Calculations with PBEsol in VASP are run on one candidate at a time to find which of 10 films that contain tellurium has an ionisation energy of 5.0 eV, within 0.1 eV. Below is the band gap of each candidate, taken from earlier calculations.

```
candidate          crystal structure    film  band gap (eV)
ZnCd4Te4Se(11-20)                R3m   4.5 Å           1.99
Cd4TeSeS2(010)                    Cm   6.4 Å           1.75
ReMoTe2S2(110)                  Imm2  10.0 Å           0.17
BaTe3(100)                   P-42_1m  15.8 Å           0.90
Ge4SnTe3Se2(010)                  Cm   8.2 Å           0.54
AlInTe3(0001)                    R-3  19.5 Å           0.15
MgCdHgTe3(010)                  Imm2   9.2 Å           1.31
ZnCd2Te3(100)                  I-4m2   6.7 Å           1.49
Ge4SnTe4Se(11-20)                R3m   6.3 Å           0.40
Sb2Te2Se(010)                   C2/m   6.3 Å           0.26
```

Earlier results suggest that, within films that contain tellurium, the ionisation energy is mostly higher where the band gap is larger. This informs the next choice.

Candidate one is MgCdHgTe3(010): 5.3 eV. As the value is above the target, BaTe3(100) is chosen next for its smaller band gap of 0.90 eV. It yields 5.0 eV. Close enough to 5.0 eV, so this crystal is the one looked for.